## WMoSe4 (Pmmn): search over strain along [001] under uniaxial stress for a target volume per atom

The question was at which strain along [001] under uniaxial stress the volume per atom of WMoSe4 (Pmmn) came to 19.435 Å³, within 0.030 Å³. This was answered by PBE+D3(BJ) calculations in VASP. Settings available for the runs: -4.5, -3, -1.5 and 0 %. Nothing in between could be run.

The series began at 0 %, with a result of 19.811 Å³. Since the value was too high and stretching a crystal usually gives it more volume, the setting was moved to -1.5 %. That run gave 19.619 Å³. Fitting a straight line to the last two runs gave about -2.9 %. The closest setting on hand, -3 %, was run next and gave 19.430 Å³. The search ended here, since the result was inside the tolerance. Total: three runs.